At which pressure does Si2Ge3Sn2C (R3m) attain a mean nearest-neighbour distance of 2.3451 Å within 0.0010 Å? I address this question with r2SCAN in VASP. I could only run calculations at 0, 1, 2 and 3 GPa, so the answer is restricted to these settings.

My first run, at 2 GPa, gives 2.3530 Å.

At this point my result was too high. It is known that pressure usually brings the atoms closer together, so the next setting I chose was 3 GPa, and it yielded 2.3449 Å.

The result agrees with 2.3451 Å within the tolerance, which concluded the search. In total I made two runs.

Between the runs, interpolation gives about 2.98 GPa as the setting for exactly 2.3451 Å.